The transverse speed of sound of crystals of four elements and the closest match to a target

Among 9 crystals of four elements, which one reaches a transverse speed of sound of 2.314 km/s within 0.060 km/s? MACE-MPA-0 calculations in MACE 0.3.16 test one candidate at a time. Known values of the mean atomic mass for all candidates:

```
candidate,structure,mean atomic mass (u)
TaNbP2O10,P4mm,35.4
Zn3TeSeS,Imm2,72.5
Li2ZnSnS4,Pmn2_1,40.8
Sr2ZrHfO6,C2/m,54.1
SrCaC2O6,R-3,24.8
ScInBi2O6,R3,67.4
ScTaGe2O6,Amm2,46.7
La2TiFeO6,Amm2,47.8
AlNiCuAg,P4mm,64.3
```

The search is guided by a trend seen in earlier results for crystals of four elements: where the mean atomic mass is higher, the transverse speed of sound is mostly lower.

The first candidate is SrCaC2O6, with a transverse speed of sound of 2.992 km/s. The result is too high. A crystal with a higher mean atomic mass follows, Li2ZnSnS4 at 40.8 u, and gives 2.493 km/s. A straight line through the two latest results gives about 46.5 u for the mean atomic mass. The nearest candidate left, ScTaGe2O6 at 46.7 u, gives 2.343 km/s. The result lies within the tolerance, so this crystal is the one sought. The search took three runs.